## Finding the biaxial strain in the (001) plane that gives Ba2ZrPbO6 (P4/mmm) the wanted minimum direct gap

Let's find which biaxial strain in the (001) plane brings the minimum direct gap of Ba2ZrPbO6 (P4/mmm) to 0.714 eV, within 0.008 eV. The calculations use PBE in GPAW. Runs exist for -3, -1.5, 0 and +1.5 %. Those are the only settings we can pick from.

So first we try 0 %. That gives 0.614 eV. That's too low, but one run doesn't tell us which way to go, so we try −1.5 % next. It gives 0.669 eV. If we draw a straight line through the last two runs, it reaches the target at about −2.7 %. The nearest setting we can use is −3 %, and that gives 0.714 eV. That is within the tolerance, so the search ends here, after three runs.